Choosing from crystals that contain lithium on the basis of band gap

Candidates are drawn from 11 crystals that contain lithium, and for each in turn the band gap is calculated with PBEsol in Quantum ESPRESSO 7.5. The aim is a value of 3.8 eV, within 0.2 eV.

The following table gives, for each candidate, the formation energy as found in earlier calculations.

```
candidate	structure	formation energy (eV/atom)
LiFeNO4	Pnma	-0.80
LiAuO2	C2/c	-0.91
Li8SnO6	P6_3cm	-1.87
Li7AgO4	P2/m	-1.42
NaLiGe2	Imm2	0.10
LiTaSiO5	C2/c	-2.82
Li3GaIn	R3m	-0.33
NaLiN2O6	R-3	-1.08
NaLiBr2	P4/mmm	-1.65
K2NaLiTa4O12	Amm2	-2.72
CaLiAlAg	F-43m	-0.17
```

Earlier results for crystals that contain lithium show that those with a higher formation energy mostly have a smaller band gap. This guides the choice of candidate. CaLiAlAg is taken first. Its band gap is 0.0 eV. The value lies below the target, so K2NaLiTa4O12, whose formation energy of -2.72 eV/atom is lower, is calculated next, giving 2.3 eV. The result falls short of the target. The next candidate is therefore LiTaSiO5, whose formation energy is lower at -2.82 eV/atom, and it yields 3.8 eV. This crystal meets the target within the tolerance and is the one sought, found after three runs.